Here the task is to pick, out of 10 crystals that contain nitrogen, one whose band gap is 3.8 eV, within 0.2 eV. Each candidate is run separately with HSEsol in VASP. Before these runs, all structures were relaxed with PBEsol.

Below is the mean atomic mass of each candidate, which is known in advance.

```
candidate      structure  mean atomic mass (u)
SrC2S2N2            C2/c                    29
Sc2AlB3N6           P31m                    19
Al3Ga2In3P3N5         Cm                    45
Ga3SbPN             P3m1                    63
AlB2N3            Cmc2_1                    15
Y6ScGaN8            C2/m                    48
CaScTlN2             R3m                    63
Ga2SbN              P3m1                    69
TiGeN2O             P2_1                    33
TiMoN2               P-6                    43
```

Earlier results for crystals that contain nitrogen show that those with a higher mean atomic mass mostly have a smaller band gap, which helps guide the choice.

I began with Y6ScGaN8 and got a band gap of 1.2 eV. To bring the value up, SrC2S2N2 is next, as its mean atomic mass is lower (29 u). The result is 4.9 eV. Drawing a straight line through the last two points, the target sits near a mean atomic mass of 35 u. The closest remaining candidate is TiGeN2O at 33 u, which gives 3.9 eV. It falls within the tolerance, so the crystal has been found.